I wanted to know at which biaxial strain in the (0001) plane the volume per atom of CrC (WC type) would come to 8.18 Å³, within 0.02 Å³. This was worked out with PW91 calculations in GPAW 26.7.0. Runs were possible only at the settings -3, -2, -1 and 0 %, so the calculations were limited to these values.

A first run was made at 0 %. It gave 8.31 Å³. At this point the value was too high. From physics, stretching a crystal usually gives it more volume. Following this, −1 % was run next and gave 8.18 Å³. This met the target of 8.18 Å³ within the tolerance, so the search was complete.